## Looking through crystals that contain gallium for the right band gap

We have 11 crystals that contain gallium and want one whose band gap is 2.57 eV, give or take 0.10 eV. The band gap is calculated with WC in SIESTA, one candidate at a time. The crystal structures were relaxed beforehand with PBE.

The table gives the known mean atomic mass of each candidate.

| candidate | structure | mean atomic mass (u) |
|---|---|---|
| ScAl2GaO6 | R3 | 26.46 |
| Ga6AsP5 | Cm | 54.01 |
| GaIn3Sb3N | Pmm2 | 99.18 |
| Al2Ga2InP5 | Cm | 46.31 |
| AlGaIn2N4 | Pm | 47.80 |
| GaInO3 | R-3 | 46.51 |
| GaAlN2 | R3m | 31.18 |
| CrGa4 | Immm | 66.18 |
| GaInAs2 | R3m | 83.60 |
| Al2Ga3As5 | I-4m2 | 63.77 |
| ScGaCu2O4 | P-31m | 38.22 |

For crystals that contain gallium, past results suggest that a smaller band gap usually comes with a higher mean atomic mass. We pick candidates with that in mind.

The first candidate is Al2Ga2InP5, and it gives 1.46 eV. Too low. Going to a lower mean atomic mass, we tried ScAl2GaO6 (26.46 u) and got 4.33 eV. Drawing a straight line through the two latest results, the target should sit at a mean atomic mass of roughly 38.63 u. Among those left, ScGaCu2O4 is nearest at 38.22 u. Its result is 1.46 eV. A straight line through the last two results puts the target at a mean atomic mass of about 33.67 u. Of the candidates left, GaAlN2 comes closest, with 31.18 u, and it gives 2.61 eV. With that, we have found the crystal we wanted, and no further candidates need checking.